## Selecting one of the crystals that contain hafnium by its elastic constant C11

I looked for a crystal among 11 crystals that contain hafnium with an elastic constant C11 of 384.8 GPa, within 10.0 GPa, calculating the elastic constant C11 for one candidate at a time with SevenNet-0 in SevenNet. The table below gives the volume per atom of every candidate, taken from earlier calculations.

| candidate | structure | volume per atom (Å³) |
|---|---|---|
| HfNbIn2Si2 | P-3m1 | 19.003 |
| SrHf2PbO6 | Fm-3m | 14.277 |
| Zr2HfCN2 | I4mm | 12.374 |
| ZrHfTa2Nb2V2C8 | R3m | 11.116 |
| HfTiC | R3m | 15.210 |
| Sr2HfTiO6 | P4/mmm | 13.285 |
| HfTiNbN3 | P3m1 | 10.798 |
| ZrHfIr6B | P4mm | 14.957 |
| HfNiPtSi2 | I-4m2 | 14.913 |
| HfVGe2 | P4/mmm | 18.258 |
| HfZnCu2S4 | I-42m | 20.212 |

For crystals that contain hafnium, earlier calculations show that the elastic constant C11 mostly falls as the volume per atom rises: a larger volume per atom usually comes with a lower elastic constant C11. This guided my choice.

The first candidate is HfNiPtSi2, whose elastic constant C11 comes out as 195.1 GPa.

The value is below the target. Moving to a smaller volume per atom, I calculated HfTiNbN3, whose volume per atom is 10.798 Å³, and found 390.6 GPa.

That is within the tolerance of the target, and I stopped the search at this crystal.